The question is at which strain along [001] under uniaxial stress the minimum direct gap of AgBiO2 (C2/m) reaches 3.01 eV, within 0.01 eV. I answered it with HSE06@PBE calculations in GPAW 26.7.0. I took the crystal structures from an earlier relaxation with PBEsol and did not relax them again. Runs are only possible at -1.2, 0, +1.2 and +2.4 %, so I'll stick to those.

I started at +1.2 % and got 3.06 eV. The value is above the target, and with a single point I can't tell the direction, so I tried +2.4 % next, which gives 3.12 eV.

A linear estimate from the last two runs gives roughly +0.2 %, so the next run was at 0 %, the closest I can do, with 3.01 eV. This is close enough to 3.01 eV, so no further runs were needed.